Here 13 crystals that contain tantalum are checked one at a time for a density of states near the Fermi level of 0.217 states/eV per atom, to within 0.040 states/eV per atom, using PBEsol in Quantum ESPRESSO 7.5.

Already known for all candidates is the mean atomic mass, listed below.

```json
[
  {"candidate": "TiTa", "structure": "Pmm2", "mean atomic mass (u)": 114.4},
  {"candidate": "TaCr2MoN4", "structure": "Pmm2", "mean atomic mass (u)": 54.6},
  {"candidate": "HfTa2Nb2C5", "structure": "Cm", "mean atomic mass (u)": 78.6},
  {"candidate": "Sr2TaRuO6", "structure": "P4/mmm", "mean atomic mass (u)": 55.3},
  {"candidate": "TiTa2Si6", "structure": "C222", "mean atomic mass (u)": 64.3},
  {"candidate": "Ta2Si3C5", "structure": "R3m", "mean atomic mass (u)": 50.6},
  {"candidate": "ZrTa2C3", "structure": "I4/mmm", "mean atomic mass (u)": 81.5},
  {"candidate": "TaPd3", "structure": "Cu3Au type", "mean atomic mass (u)": 125.1},
  {"candidate": "ZrTaC2", "structure": "P4/mmm", "mean atomic mass (u)": 74.0},
  {"candidate": "TaCrRu2N4", "structure": "P3m1", "mean atomic mass (u)": 61.4},
  {"candidate": "Zr2TaP3", "structure": "I4/mmm", "mean atomic mass (u)": 76.1},
  {"candidate": "Ta2Ga3", "structure": "P4/m", "mean atomic mass (u)": 114.2},
  {"candidate": "TaW2Mo", "structure": "P4mm", "mean atomic mass (u)": 161.1}
]
```

For crystals that contain tantalum, the mean atomic mass and the density of states near the Fermi level have mostly risen together in earlier results. So we pick candidates with that in mind. Candidate one is Ta2Ga3, which gives 0.476 states/eV per atom. Since the result is too high, we turn to HfTa2Nb2C5, which has a lower mean atomic mass (78.6 u). It gives 0.311 states/eV per atom. Drawing a straight line through the last two results, the target should lie near a mean atomic mass of 58.3 u. The closest remaining candidate is Sr2TaRuO6 (55.3 u), which gave 0.273 states/eV per atom. That is above the target. A crystal with a lower mean atomic mass should help, so Ta2Si3C5 (50.6 u) is next, giving 0.204 states/eV per atom. So the answer is Ta2Si3C5, with 0.204 states/eV per atom against a target of 0.217 states/eV per atom.